Among 13 films with (001) faces that contain nitrogen, we seek a density of states near the Fermi level of 0.58 states/eV per atom, within 0.02 states/eV per atom. Each trial is one PBEsol calculation in Quantum ESPRESSO. From earlier calculations, the candidates have the following values of mean nearest-neighbour distance.

```
candidate       crystal structure    film  mean nearest-neighbour distance (Å)
Hf3C2N(001)                I4/mmm  13.7 Å                               2.2207
InN(001)                rock salt   4.7 Å                               2.2892
HfNb2CN2(001)                Immm  14.1 Å                               2.1602
TiN(001)                rock salt  16.8 Å                               2.0720
Ti3CN2(001)                  Immm  13.5 Å                               2.0693
Nb2CrCN2(001)                Immm  13.8 Å                               2.0868
ZrHfN2(001)              I4_1/amd   6.8 Å                               2.1961
Hf2TiN3(001)                 Immm   4.7 Å                               2.1429
HfTi2V2N5(001)               Immm  15.0 Å                               2.0336
Hf2NbN3(001)                 Immm  19.0 Å                               2.1937
Ti2NbN3(001)                 Immm   4.5 Å                               2.0675
Zr3CN2(001)                  Immm   4.9 Å                               2.2300
ZrTi4N5(001)                 Immm  15.2 Å                               2.0627
```

Earlier results for films with (001) faces that contain nitrogen show that a larger mean nearest-neighbour distance mostly goes with a lower density of states near the Fermi level. This guides the choice. We start with HfNb2CN2(001): 0.38 states/eV per atom. Too low, so the next pick has a smaller mean nearest-neighbour distance: Ti2NbN3(001), 2.0675 Å, giving 0.59 states/eV per atom. This is the one looked for. It agrees with 0.58 states/eV per atom within the tolerance.